Target: a mean nearest-neighbour distance of 2.7748 Å for ScGa2Mo (Pmm2), within 0.0020 Å. Setting varied: biaxial strain in the (001) plane. Each run is calculated with PET-OMat-S in UPET 0.3.1. The workflow accepts -1, 0, +1 and +2 % as settings and no others.

A first calculation at 0 % gives 2.7893 Å. It is known that stretching a crystal usually moves its atoms apart. As the value so far is too high, −1 % is the appropriate next setting. It yields 2.7756 Å. With this result inside the tolerance, the workflow finishes after two runs.